**GaSb (zinc blende): band gap against share of Ga replaced by Al**

We look for the share of Ga replaced by Al at which GaSb (zinc blende) has a band gap of 0.704 eV. A deviation of up to 0.010 eV is accepted. Each run is an MS2 calculation with GPAW 26.7.0. All calculations start from structures relaxed with PBE. Runs are only possible at 25, 50, 75 and 100 %.

We start at 100 %. The result is 1.596 eV. Run one sat at the edge of the available settings. The value it gave was too high. So the search can only move one way from here. Next up is 75 %, which gives 0.744 eV.

The last step went the right way but not far enough. The next run is further on, at 50 %. It gives 0.672 eV. 50 % and 75 % are neighbours among the available settings. Their results bracket the target of 0.704 eV. Neither result is close enough. The better of the two is 50 %, which gives 0.672 eV. On a straight line between them, the target would sit at about 61 %.